# Searching crystals that contain zinc for a given mean nearest-neighbour distance

We search 11 crystals that contain zinc for a mean nearest-neighbour distance of 2.7624 Å, allowing 0.0300 Å. The candidates are calculated one after another with SevenNet-0, using SevenNet.

The following table gives the known mean atomic mass for each candidate.

| candidate | mean atomic mass (u) |
|---|---|
| MgZn2CdO4 (Ima2) | 41 |
| Zn2PbTe2Se (Cm) | 112 |
| CaHf2ZnO4F4 (Cm) | 50 |
| Ca3ZnCu2O6 (P2/m) | 34 |
| Sr3ZnHF7 (Amm2) | 39 |
| Mg2ZnCuO4 (P-6m2) | 30 |
| Zn4Te3Se (Pm-3m) | 90 |
| ZnAl2S4 (spinel) | 35 |
| Zn5CdSb4 (P-42m) | 93 |
| MgZn5Cd2Se8 (P3m1) | 75 |
| MgZnO2 (P-6m2) | 30 |

Earlier results for crystals that contain zinc show that those with a higher mean atomic mass mostly have a larger mean nearest-neighbour distance. This guides the choice.

Our first choice is MgZnO2, and its mean nearest-neighbour distance is 2.0319 Å.

To bring the value up, we pick a crystal whose mean atomic mass is higher: Zn5CdSb4, at 93 u. The result is 2.7551 Å.

This crystal meets the target of 2.7624 Å within the tolerance, so it is the one we wanted.